**Matching the volume per atom of HgTe (zinc blende) to a target value through the strain along [111] under uniaxial stress**

At which strain along [111] under uniaxial stress does the volume per atom of HgTe (zinc blende) come to 35.28 Å³, within 0.02 Å³? This is determined with HSE06 in VASP. No settings other than -1, 0, +1 and +2 % were considered in the runs.

Starting at 0 %, a value of 35.43 Å³ is obtained.

The result is too high, and stretching a crystal usually gives it more volume. The next setting is therefore −1 %, for which 35.29 Å³ is obtained. This is within the tolerance, and the search is ended.